The task is to find, among 15 bromine-doped crystals, a crystal with a maximum gap near the Fermi level of 0.21 eV, give or take 0.01 eV. We compute the candidates one by one with LDA in CP2K. Here is the distance to the site's neighbours of each candidate, taken from earlier calculations.

```
candidate	crystal structure	defect	mean distance to neighbours (Å)
Sb2TeSeS	R3m	Br-doped, −1.5% biaxial strain in the (0001) plane, cell of 35 atoms	3.052
Cu3TeS3Cl	R3m	Br-doped, cell of 32 atoms	2.545
InSbTe2S	R3m	Br-doped, cell of 35 atoms	3.063
Mo4Te5S3	Pm	Br-doped, cell of 24 atoms	2.598
MoTeSe	P-6m2	Br-doped, cell of 24 atoms	2.634
GaAs	zinc blende	Br-doped, cell of 54 atoms	2.736
ZnHgS2	Cm	Br-doped, cell of 36 atoms	2.787
GeTe	R3m	Br-doped, cell of 32 atoms	3.027
SiPCl	Cc	Br-doped, cell of 30 atoms	2.263
Sb2Te2Se	P-1	Br-doped, cell of 30 atoms	3.135
MoSe2	P6_3/mmc	Br-doped, cell of 24 atoms	2.602
TiSnS4	P-3m1	Br-doped, −1.2% biaxial strain in the (0001) plane, cell of 24 atoms	2.656
ZrSeS	C2/m	Br-doped, cell of 36 atoms	2.781
BiSbTe2Se	R3m	Br-doped, cell of 30 atoms	3.068
ZrSnSe3S	P3m1	Br-doped, cell of 24 atoms	2.790
```

Earlier results show a trend for bromine-doped crystals. A larger distance to the site's neighbours usually comes with a smaller maximum gap near the Fermi level. We choose candidates with this in mind.

We start with Br-doped TiSnS4, which gives 0.29 eV.

Above target. Br-doped ZrSnSe3S has a larger distance to the site's neighbours, 2.790 Å, and gives 0.21 eV.

This crystal is the one we were looking for.